Matching a wanted bulk modulus within a set of crystals that contain niobium

We search among 11 crystals that contain niobium for one with a bulk modulus of 169 GPa. A difference of 6 GPa is allowed. Each candidate is calculated in turn with PET-MAD-S 1.6 in UPET.

Below is the formation energy of each candidate, as found in earlier calculations.

| candidate | formation energy (eV/atom) |
|---|---|
| TaNbCN (P321) | −0.8279 |
| Zr3Nb3C2N4 (P4mm) | −1.3950 |
| TaNb (P4/mmm) | −0.0006 |
| Nb4As3P (C2) | −0.8613 |
| Nb2VCN2 (P3m1) | −1.0275 |
| Nb3Mo (Fm-3m) | −0.0331 |
| Ta5NbV2C8 (P2/m) | −0.6826 |
| TaNb (P4/nmm) | −0.0018 |
| ZrNb4C2N3 (R-3m) | −1.0494 |
| Nb3Mo5 (C2/m) | −0.0449 |
| TaNbCN (Cm) | −0.9249 |

The formation energy helps us here. In earlier results for crystals that contain niobium, crystals with a higher formation energy mostly had a lower bulk modulus. The search begins with Nb3Mo, which gives 126 GPa. The result is too low. A crystal with a lower formation energy should help. We choose Ta5NbV2C8, at −0.6826 eV/atom, and get 248 GPa. This is too high. So we pick a crystal with a higher formation energy: Nb3Mo5, with −0.0449 eV/atom. It gives 155 GPa. The search is over, and it found nothing. By the results and the search rule, the formation energy of the wanted crystal should be between −0.6826 eV/atom and −0.0449 eV/atom. No untried candidate has a value there. The best result was that of Nb3Mo5, which gave 155 GPa.